Selecting, from elemental crystals, a crystal of given bulk modulus

Which of 9 elemental crystals has a bulk modulus of 32.1 GPa, within a tolerance of 7.0 GPa? To answer this, the bulk modulus of individual candidates is calculated in turn with PBEsol in Quantum ESPRESSO.

The following table lists the mean nearest-neighbour distance of the candidates, taken from earlier calculations.

| candidate | structure | mean nearest-neighbour distance (Å) |
|---|---|---|
| Be | fcc | 2.2242 |
| Pd | hcp | 2.7242 |
| Ba | hcp | 4.3357 |
| Rb | I4/mmm | 4.8214 |
| Na | hcp | 3.6879 |
| Nb | Fd-3m | 2.8389 |
| La | hcp | 3.6573 |
| Zn | hcp | 2.6033 |
| S | P3_221 | 2.0739 |

For elemental crystals, previous results suggest that the mean nearest-neighbour distance and the bulk modulus tend to move in opposite directions: those with a larger mean nearest-neighbour distance mostly have a lower bulk modulus. This serves as a guide in the present search.

1. The first candidate is Nb, with a bulk modulus of 181.7 GPa.
2. To lower the result, a candidate with a larger mean nearest-neighbour distance is selected, namely Ba (4.3357 Å). It yields 8.7 GPa.
3. The result is below the target, which points to a crystal with a smaller mean nearest-neighbour distance. For Na, with a mean nearest-neighbour distance of 3.6879 Å, the value obtained is 7.8 GPa.
4. The result for Na moved away from the target, contrary to the rule of thumb, which shows that the mean nearest-neighbour distance is not the only factor. Since the result falls short of the target, the next candidate is chosen with a smaller mean nearest-neighbour distance. This is La, with a mean nearest-neighbour distance of 3.6573 Å, and its calculation yields 27.5 GPa.

The result matches the target of 32.1 GPa within the tolerance, so this crystal is identified as the one sought.